Calculations with PBEsol in Quantum ESPRESSO 7.5 are used to find at which pressure the density of La (P6_3/mmc) comes to 6.82 g/cm³, within 0.02 g/cm³. Calculations can be done at 0, 0.5, 1, 1.5 and 2 GPa only.

At 0 GPa, the first run gives 6.71 g/cm³. The value so far is too low. Since pressure raises the density, the next setting is 0.5 GPa. It gives 6.82 g/cm³. The result meets the target of 6.82 g/cm³ within the tolerance. The search ends after two runs.